The question here is at which biaxial strain in the (110) plane the minimum direct gap of ZnS (zinc blende) reaches 2.47 eV, within 0.01 eV. Calculations with MS-PBEl in VASP are used to answer it. The available settings are limited to -2, -1, 0, +1 and +2 %, and no runs are possible between or beyond them.

We start at +1 %, which gives 2.38 eV. Since the result is too low and the direction is not known from a single run, we try -1 %. This gives 2.51 eV.

A linear estimate from the last two runs puts the target at about -0.4 %. We run the nearest available setting, 0 %, and get 2.48 eV. With this result inside the tolerance, the search for 2.47 eV is complete after three runs.

The following table gives each run in turn, in the same order as the calculations were done.

| strain (%) | minimum direct gap (eV) |
|---|---|
| 1 | 2.38 |
| -1 | 2.51 |
| 0 | 2.48 |